The task is to find the strain along [001] under uniaxial stress at which the mean nearest-neighbour distance of Sr2MnCoO5 (P4/mmm) reaches 2.066 Å, within 0.001 Å. Calculations with MACE-MPA-0 in MACE 0.3.16 answer this. Calculations are available only at -1.2, 0, +1.2 and +2.4 %.

The first run is at 0 %. It gives 2.053 Å. A result that is too low calls for a change of setting. The change is chosen because stretching a crystal usually moves its atoms apart. +1.2 % is taken next. It yields 2.060 Å. By a straight line through the last two results, the target lies at about +2.2 %. Of the available settings, +2.4 % is nearest. It yields 2.066 Å. The result matches the target of 2.066 Å within the tolerance. No further run is needed.